Which of 10 crystals of three elements has a minimum direct gap of 0.87 eV, within 0.09 eV? I calculated the minimum direct gap with PBEsol in ABINIT, one candidate at a time. The table below lists the volume per atom for every candidate, taken from earlier calculations.

```
candidate          volume per atom (Å³)
SrZn2P2 (P-3m1)                    19.9
ZrTiO4 (I-4m2)                     12.8
NaTaO3 (Pnma)                      11.7
MgCdSe2 (R-3m)                     21.4
MgPbSe2 (P3m1)                     31.6
SiGeO4 (P-42_1m)                    8.6
Zr3TiS8 (P-43m)                    19.5
PbTiO3 (P4mm)                      12.6
K2ZnO2 (Immm)                      17.3
AlCuS2 (P6_3/mmc)                  18.3
```

In earlier results for crystals of three elements, a larger volume per atom is mostly paired with a smaller minimum direct gap. I used that pattern to decide which candidate to try.

I started with NaTaO3, which gives 2.72 eV.

That is too high, so next comes a crystal with a larger volume per atom: SrZn2P2, with 19.9 Å³. It gives 0.90 eV.

This is the crystal I was looking for, and the search ends after two runs.